Which biaxial strain in the (0001) plane gives Se (P3_221) a mean nearest-neighbour distance of 2.4491 Å? The tolerance is 0.0010 Å. Runs with PBE+D3(BJ) in VASP 6.6.1 settle this. Each run must use one of the settings -2, -1, 0, +1 and +2 %.

The search starts at +1 %. The value there is 2.4394 Å.

The result is too low. A second point is needed to find the direction. At 0 % the value is 2.4443 Å.

A straight line through the two latest points reaches the target at roughly -1.0 %. The setting -1 % comes closest. The run there gives 2.4497 Å.

This lies within the tolerance, and the search ends.